How the pressure sets the volume per atom of TiSiPb2O6 (P4/mmm)

Our aim is a volume per atom of 11.418 Å³ for TiSiPb2O6 (P4/mmm), within 0.030 Å³, by choosing the pressure. We find the right setting through PBE calculations done with VASP. The settings open to us are limited to 0, 2.5, 5 and 7.5 GPa, so only these can be considered.

A first run at 0 GPa gives a value of 11.482 Å³. We know that pressure lowers the volume per atom. With the current value too high, this points to 5 GPa as the next setting, and the run there gives 11.192 Å³.

The target lies between the results at 0 GPa and 5 GPa, so we try 2.5 GPa, which lies between them. It gives 11.332 Å³. At this point the search stops. The results for 0 GPa and 2.5 GPa, two adjacent settings, enclose the target of 11.418 Å³, but neither is within the tolerance, and no setting lies between them. Of the two, 0 GPa comes closest with 11.482 Å³. Interpolating linearly, one would expect the target near 1.1 GPa.